## Target electron affinity within a set of films with (11-20) faces

The aim is to find which of 9 films with (11-20) faces has an electron affinity of 1.745 eV, to within 0.100 eV. The electron affinity is calculated for one candidate at a time with PBE in CP2K. The geometries used here are not relaxed with the same method as the properties. They come from an earlier relaxation with r2SCAN.

Earlier calculations give the following values of band gap for the candidates.

```
candidate         crystal structure    film  band gap (eV)
Al2O3(11-20)                    R3m  10.6 Å           3.45
LuYO3(11-20)                   P3m1   7.3 Å           2.67
MgZnSe2(11-20)                 P3m1  10.4 Å           2.29
KSrCO3F(11-20)                P-6m2  13.1 Å           3.62
MgCdS2(11-20)                  R-3m   7.6 Å           0.87
KYS2(11-20)                    R-3m   6.1 Å           1.78
LaYO3(11-20)                  P-3m1   3.8 Å           2.75
AlGa2Sb3(11-20)                P3m1   8.8 Å           0.72
Cd2HgTeS2(11-20)               P3m1   8.6 Å           1.27
```

The choice is guided by earlier results for films with (11-20) faces, in which a larger band gap usually accompanies a smaller electron affinity.

First to be calculated is LaYO3(11-20), with an electron affinity of 1.476 eV.

With the value below the target, a candidate with a smaller band gap is needed, and LuYO3(11-20) (2.67 eV) gives 1.682 eV.

With this the search is complete after two runs: this is the crystal required.